At which biaxial strain in its plane does the band gap of VTeSe (single layer) reach 0.256 eV, within 0.005 eV? Calculations with PBE in VASP 6.6.1 answer this. Only the values -0.5, 0, +0.5 and +1 % can be sampled in the calculations.

The first run, at +0.5 %, gives 0.224 eV. The value is too low. A second run, at +1 %, is needed to see which way to go. It gives 0.258 eV. This value is close enough to the target. The search is complete after two runs. The runs, interpolated, place an exact 0.256 eV at about +0.971 %.